The search covers 9 crystals of two elements, with the aim of finding an elastic constant C11 of 390.20 GPa (tolerance 5.00 GPa). Candidates were calculated one after another with PW91 in VASP.

Earlier calculations give the following values of the formation energy for the candidates.

```json
[
  {"candidate": "TiRu", "structure": "CsCl type", "formation energy (eV/atom)": -0.7590},
  {"candidate": "AlRu", "structure": "CsCl type", "formation energy (eV/atom)": -0.6603},
  {"candidate": "Nb3W", "structure": "P4/mmm", "formation energy (eV/atom)": -0.0153},
  {"candidate": "SiC", "structure": "zinc blende", "formation energy (eV/atom)": -0.2813},
  {"candidate": "FeRu", "structure": "CsCl type", "formation energy (eV/atom)": 0.1924},
  {"candidate": "ScN", "structure": "rock salt", "formation energy (eV/atom)": -1.9735},
  {"candidate": "AlCo", "structure": "CsCl type", "formation energy (eV/atom)": -0.6327},
  {"candidate": "HfRu", "structure": "CsCl type", "formation energy (eV/atom)": -0.8045},
  {"candidate": "SiGe", "structure": "zinc blende", "formation energy (eV/atom)": 0.0357}
]
```

Among crystals of two elements, a higher formation energy has mostly gone with a lower elastic constant C11 in earlier results, and the selection was made accordingly.

The search starts with AlRu, which gives 316.83 GPa. Since the value falls short of the target, HfRu was taken next because of its lower formation energy of −0.8045 eV/atom. The result is 374.73 GPa. Too low. Moving to a lower formation energy, the next candidate is ScN (−1.9735 eV/atom), which yields 393.05 GPa. This crystal meets the criterion, and the search stops here.